Our goal was a density of 7.95 g/cm³, within 0.06 g/cm³, for ZrC (rock salt). The question was which share of Zr replaced by Nb gave this, and we found out by calculation with PBEsol in Quantum ESPRESSO 7.5. We could only run calculations at 0, 25, 50, 75 and 100 %, so we limited the search to these settings.

We began with a run at 0 %, which gave 6.74 g/cm³.

We had started at one end of the range, and the result there was already too low. Because no setting lay further out on that side, the search could only continue in the other direction. The next run used 25 % and returned 7.04 g/cm³.

The value moved toward the target but did not reach it. We went further to 50 %, which gave 7.33 g/cm³.

Still short of the target, we kept going in the same direction to 75 %. The result was 7.63 g/cm³.

That step was in the right direction but too short, so we continued to 100 %. It gave 7.92 g/cm³.

That result fell within the tolerance of the target, and we ended the search after five runs.